Which share of N replaced by C gives NbN (NiAs type) the required density of states near the Fermi level

We search for the share of N replaced by C that brings the density of states near the Fermi level of NbN (NiAs type) to 0.50 states/eV per atom within 0.01 states/eV per atom, using AM05 in SIESTA. We relax all structures with PBE before these calculations. The setup permits calculations at 0, 12.5, 50, 87.5 and 100 % and at no other settings.

We start at 0 % and obtain 0.22 states/eV per atom. The first run takes the outermost setting and undershoots the target. With settings available on one side only, 12.5 % comes next and produces 0.27 states/eV per atom.

From the last two runs, a linear estimate gives about 70 %. The closest setting is 87.5 %, and it gives 0.46 states/eV per atom. That moves toward the target but falls short, so we continue to 100 % and get 0.49 states/eV per atom. The run at 100 % returns 0.49 states/eV per atom, which meets the target of 0.50 states/eV per atom. We stop after four runs.